Sought: the share of Ga replaced by Al at which the formation energy of GaInSe2 (Cm) reaches -0.51 eV/atom, within 0.01 eV/atom. This is answered by calculations with PBE+D3(BJ) in Quantum ESPRESSO. Runs are restricted to the settings 0, 33.3, 66.7 and 100 %.

First, 100 % is tried, giving -0.53 eV/atom.

The result from the first run, made at one end of the settings, is too low. The search is thus confined to one side, and 66.7 % follows. The value obtained is -0.51 eV/atom.

The target is reached within the tolerance, and the search is stopped.